### The electron affinity of sheets that contain bromine compared with a target value

Sought: a crystal among 12 sheets that contain bromine whose electron affinity is 3.3 eV, within 0.1 eV. The electron affinity is obtained with HSE06 in VASP, for one candidate at a time. The geometries were taken from an earlier relaxation with PBE. The following table lists the candidates together with their band gap, taken from earlier calculations.

| candidate | band gap (eV) |
|---|---|
| CdHgBr4 | 3.25 |
| GdYBr6 | 5.38 |
| CdSnBr6 | 3.06 |
| TaIBrO | 1.89 |
| BiSbI2Br4 | 3.11 |
| CuAuBr2O4 | 1.56 |
| NbIBrO | 1.96 |
| AuBr | 3.19 |
| HgSnBr6 | 2.90 |
| LiAlBr4 | 4.37 |
| Cu2Te4BrCl | 1.81 |
| ZnSnBr6 | 3.04 |

Among sheets that contain bromine, a larger band gap has mostly been found together with a smaller electron affinity in earlier results, and the selection was guided accordingly.

1. The first candidate is ZnSnBr6, and its electron affinity comes out as 5.0 eV.
2. The last value lies above the target. Moving to a larger band gap, GdYBr6 (5.38 eV) is calculated, and 3.1 eV is obtained.
3. The last value lies below the target. Moving to a smaller band gap, LiAlBr4 (4.37 eV) is calculated, and 3.3 eV is obtained.

The target 3.3 eV is thereby met, so this crystal was taken as the one looked for.